## Choice of thickness of a hydrogen-capped film with (111) faces for a target electron affinity in Sn (diamond)

For Sn (diamond) I look for the thickness of a hydrogen-capped film with (111) faces that brings the electron affinity to 4.452 eV within 0.010 eV. The runs are r2SCAN calculations done in VASP 6.6.1. For this question I am restricted to runs at 3.8, 7.6, 11.3 and 15.1 Å.

At 3.8 Å the result is 4.202 eV. The first run used a setting at one end of the available range, and its result was too low. Only the settings on one side of it are left, so I run 7.6 Å next. It gives 4.307 eV. The change was in the right direction but too small, so I take 11.3 Å next and obtain 4.390 eV. The last step went the right way but not far enough, so I go on to 15.1 Å. It gives 4.454 eV. The result falls inside the tolerance, and I stop the search at this point.